### Search among crystals that contain scandium for a given band gap

Which of 12 crystals that contain scandium has a band gap of 0.93 eV, within 0.04 eV? Candidates are calculated one after another with rVV10, run in Quantum ESPRESSO. Earlier calculations give the following values of formation energy for the candidates.

```
candidate    structure  formation energy (eV/atom)
Sc2Ge2SeS4        P3m1                     -1.2097
Sc2CuAgS4          I-4                     -1.2597
Sc3GeSbSe7        P3m1                     -1.1029
Sc2Ge2Se3S2      P-3m1                     -1.1000
ScSn2SbTe5        P3m1                     -0.4752
Sc5InSbN5         P3m1                     -1.3028
ScGe2SbSe5        P3m1                     -0.6383
Sc2TeSe2          R-3m                     -1.4504
Sc2GeTe2Se2       R-3m                     -0.3113
ScInGe2Te5        P3m1                     -0.4127
ScGeSnSbSe5       P3m1                     -0.6745
ScPbPI2          P-6m2                     -0.6808
```

Previous results for crystals that contain scandium indicate that a higher formation energy mostly comes with a smaller band gap. Candidates were chosen with this in mind.

Sc5InSbN5 is calculated first. Its band gap comes out as 0.00 eV. Too low. Next comes Sc2TeSe2, whose formation energy is lower (-1.4504 eV/atom). Result: 0.93 eV. This crystal matches the target, so the search is stopped. Total: two runs.